# Adjusting the biaxial strain in the (001) plane to set the volume per atom of Co2NiS4 (spinel)

For Co2NiS4 (spinel), we searched for the biaxial strain in the (001) plane yielding a volume per atom of 13.73 Å³ within 0.02 Å³, with each run calculated at the PBEsol level in VASP 6.6.1. Runs can be carried out only at -3, -2, -1 and 0 %, with no intermediate settings.

At 0 %, the initial run returns 13.89 Å³.

It is known that stretching a crystal usually gives it more volume. As the value reached so far is too high, the search moves to the side this points to, where -2 % gives 13.57 Å³.

The linear estimate based on the last two runs is about -1.0 %, and the closest setting that can be used, -1 %, gives 13.73 Å³.

This value is within the tolerance, so the search ends after three runs.